**Searching among crystals that contain aluminium for a chosen band gap**

Which of 13 crystals that contain aluminium reaches a band gap of 1.1 eV, within 0.2 eV? To answer this, I computed the band gap of one candidate at a time with PBE in Quantum ESPRESSO.

The volume per atom of every candidate is known from earlier calculations and is given in the following table.

```
candidate    structure  volume per atom (Å³)
Y2Sc2Al3N7        R-3m                11.120
MnAl2Cu         P4/mmm                13.235
Al6Se7          P2_1/m                21.699
Sc4AlIn2N7        Imm2                11.541
AlGa5Sb3As3       P3m1                26.829
ScAl7N8             Pm                11.085
La2Al3BiO9        Cmmm                10.989
TaAl6W            C2/m                15.557
Li2AlGaO4         C2/m                 8.689
AlIn7As6P2          Pm                27.964
Y2ScAlO6         Fm-3m                11.476
AlIn4P5            R3m                25.279
Al3GaAs2P2        Fmm2                22.195
```

I chose candidates using a trend seen in earlier results for crystals that contain aluminium: those with a larger volume per atom mostly have a smaller band gap.

The search opened with AlIn7As6P2, which yielded 0.0 eV.

This is too low, so I turned to a crystal with a smaller volume per atom: Al3GaAs2P2, whose volume per atom is 22.195 Å³. It gave 1.3 eV.

This crystal is therefore the one I was looking for.